The goal is to find, among 12 films that contain phosphorus, a crystal whose ionisation energy is 5.104 eV to within 0.060 eV. The ionisation energy was computed with PBEsol in the unnamed plane-wave code, candidate by candidate.

From earlier calculations we already know the band gap of every candidate:

| candidate | crystal structure | film | band gap (eV) |
|---|---|---|---|
| Ba2Ag2BiP(11-20) | P-6m2 | 9.4 Å | 0.54 |
| AlGa4InAs2P4(010) | Cm | 17.8 Å | 0.73 |
| Al2InAsP2(11-20) | P3m1 | 8.0 Å | 1.27 |
| Ga2In3As3P2(11-20) | R3m | 8.2 Å | 1.10 |
| Ga4Sb2AsP(11-20) | – | 8 Å, P at the surface | 0.78 |
| Mg3P2(11-20) | P-3m1 | 12.4 Å | 0.92 |
| AlP(10-10) | wurtzite | 10.0 Å | 1.75 |
| GaIn3P4(010) | Cm | 6.1 Å | 0.50 |
| In3P2N(11-20) | P3m1 | 3.9 Å | 1.64 |
| Al4GaAsP4(11-20) | R3m | 3.9 Å | 2.03 |
| Ga2PN(11-20) | P3m1 | 3.5 Å | 2.28 |
| In5Sb2P3(11-20) | R3m | 8.7 Å | 1.00 |

Looking at earlier results for films that contain phosphorus, those with a larger band gap tend to have a higher ionisation energy. I used that to pick candidates.

Ba2Ag2BiP(11-20) comes first, at 3.616 eV.

Since the result is below the target, I picked a crystal with a larger band gap, Al4GaAsP4(11-20) with 2.03 eV, and got 5.882 eV.

The linear estimate from the last two results is a band gap of about 1.52 eV. In3P2N(11-20) comes closest among those left, with 1.64 eV, and gives 5.496 eV.

Drawing a straight line through the previous two points, the target should be near a band gap of 1.24 eV. The nearest remaining candidate is Al2InAsP2(11-20), at 1.27 eV, which gives 5.503 eV.

Al2InAsP2(11-20) went in the opposite direction to what the band gap suggested, so the band gap is only a rough guide. Since the result is above the target, I picked a crystal with a smaller band gap, In5Sb2P3(11-20) with 1.00 eV, and got 4.918 eV.

From the last two results, a linear estimate gives a band gap of about 1.09 eV. Of the remaining crystals, Ga2In3As3P2(11-20) is nearest with 1.10 eV. Its result is 5.074 eV.

This one meets the target of 5.104 eV, so the search ends here after six runs.